The question: which of 11 crystals of space group R3m has a band gap of 1.383 eV, within 0.030 eV? The band gap is calculated with HSE06 in VASP, for one candidate at a time. Before these calculations, each crystal structure had been relaxed with r2SCAN+D3(BJ).

We start from the mean atomic mass, which is known for all candidates:

```
candidate  mean atomic mass (u)
ScAsTeSe2                    81
Bi4Te3S3                    131
SnPbAs2                     119
SiPbAs2                      96
GaInSe2                      86
WMo3Se4S4                    76
Bi4Te3O3                    127
BiSbTe3                     143
In2SeS                       85
GaInSeS                      74
ScSbTeSe2                    90
```

For crystals of space group R3m, earlier results link mean atomic mass and band gap. Where the mean atomic mass is higher, the band gap is mostly smaller. That steers the search.

We begin with ScSbTeSe2. It gives 1.003 eV. This is below the target. Next comes GaInSeS, whose mean atomic mass is lower: 74 u. It gives 1.562 eV. The last two results, joined by a straight line, point to a mean atomic mass of roughly 79 u. Next: ScAsTeSe2 (81 u), result 0.615 eV. A straight line through the last two results puts the target at a mean atomic mass of about 75 u. Of the candidates left, WMo3Se4S4 comes nearest, at 76 u, and it gave 1.385 eV. The search ends here. This crystal is the one.